Picking out one of the crystals that contain lanthanum by its elastic constant C33

The goal is an elastic constant C33 of 93.5 GPa, with a tolerance of 3.0 GPa, among 12 crystals that contain lanthanum. We work through them one by one with MACE-MPA-0 calculations in MACE. Each candidate's formation energy is already known from earlier calculations, and the table shows them.

```
candidate   structure  formation energy (eV/atom)
La2NiS4        I4/mmm                       −1.54
LiLaAu4Ge4       P4mm                       −0.36
La2MgHfO6          R3                       −3.51
LaLu2ScO6        P3m1                       −3.61
La2Ga8Co       P4/mmm                       −0.46
LaIn6          P4/nbm                       −0.22
LaAgTeO          P3m1                       −1.57
La3PrCl4O4       I4mm                       −3.30
LaGa2BO6          R32                       −2.17
La2PN          P4/mmm                       −1.22
LaNd             R-3m                        0.00
La2Al8Ni       P4/mmm                       −0.36
```

Among crystals that contain lanthanum, a higher formation energy has mostly gone with a lower elastic constant C33 in earlier results, so we can use the formation energy as a guide.

So we try LaGa2BO6 first, and the elastic constant C33 is 204.1 GPa.

We're over the target, so the next candidate should have a higher formation energy. LaNd has 0.00 eV/atom, and it comes out at 62.6 GPa.

If we draw a straight line through the last two points, the target sits at a formation energy near −0.47 eV/atom. The closest remaining candidate is La2Ga8Co, at −0.46 eV/atom, which gives 116.7 GPa.

A straight line through the last two results puts the target at a formation energy of about −0.26 eV/atom. Of the crystals left, LaIn6 comes nearest with −0.22 eV/atom, and it gives 81.1 GPa.

The value is below the target, so we move to LiLaAu4Ge4, with its lower formation energy of −0.36 eV/atom. It gives 92.2 GPa.

So this crystal is the match, and the search ends after five runs.